### Finding the right biaxial strain in the (001) plane for a chosen volume per atom in CaC2 (I4/mmm)

We want the biaxial strain in the (001) plane at which CaC2 (I4/mmm) has a volume per atom of 15.68 Å³, to within 0.07 Å³, and we find it with AM05 calculations in Quantum ESPRESSO 7.5. Runs are possible at 0, +1.5, +3 and +4.5 %, and at no other settings.

At +3 %, the first calculation comes out at 16.55 Å³. Physics gives a clear hint here, since stretching a crystal usually gives it more volume. As the value so far is too high, the next step is 0 %, which yields 15.66 Å³. With this result inside the tolerance, the search is complete after two runs. If we interpolate between the runs, exactly 15.68 Å³ falls at about +0.07 %.